**The biaxial strain in the (001) plane at which KTaO3 (cubic perovskite) reaches a given band gap**

The question here is what biaxial strain in the (001) plane brings the band gap of KTaO3 (cubic perovskite) to 1.976 eV, within 0.008 eV. Runs with PBEsol in PySCF are used to find it. The geometries were not relaxed with the method used for the values here, but with PBE. Within this data set, results can only be looked up at -2, -1, 0, +1 and +2 %.

A first run is made at +1 %. It gives 1.919 eV.

The result lies below the target. To learn which way to go, a second run is made at −1 %, giving 2.000 eV.

A linear estimate from the last two runs gives about −0.4 %. The next run is therefore at 0 %, the nearest available setting, and the result is 1.978 eV.

This is within the tolerance, and the search ends after three runs.